Runs with vdW-DF2 in SIESTA 5.4.2 are used to locate the strain along [1-100] under uniaxial stress at which the band gap of Ga2SeS (P-6m2) equals 1.079 eV, within 0.010 eV. All structures had been relaxed with PBE+D3(BJ) prior to the calculations. Available settings for the runs: -2.4, -1.6, -0.8 and 0 %. No other values can be run.

Starting at 0 %, the result is 0.936 eV. The starting setting was the end of the available range, and its value was too low. The search can move in one direction only. Next: -1.6 %, giving 1.076 eV. That meets the target 1.079 eV within tolerance. Search stopped after two runs.